Worked exercise: finding the biaxial strain in the (001) plane that gives LaY3Pt4Bi4 (Cm) a chosen density

The density of LaY3Pt4Bi4 (Cm) depends on the biaxial strain in the (001) plane. We look for the biaxial strain in the (001) plane at which it equals 11.19 g/cm³, within 0.03 g/cm³. All runs use PBEsol in VASP 6.6.1. Runs are possible only at the settings -1.2, 0, +1.2 and +2.4 %.

At 0 %, the calculation gives 11.14 g/cm³. The value so far is too low. We know that stretching a crystal usually lowers its density. This tells us which side to search. The next setting is −1.2 %, and it gives 11.29 g/cm³. The results for −1.2 % and 0 % lie on either side of 11.19 g/cm³. These two settings are neighbours. Neither is within the tolerance. We therefore keep 0 %, whose result is 11.14 g/cm³. The target would be reached at about −0.4 % on a straight line between them.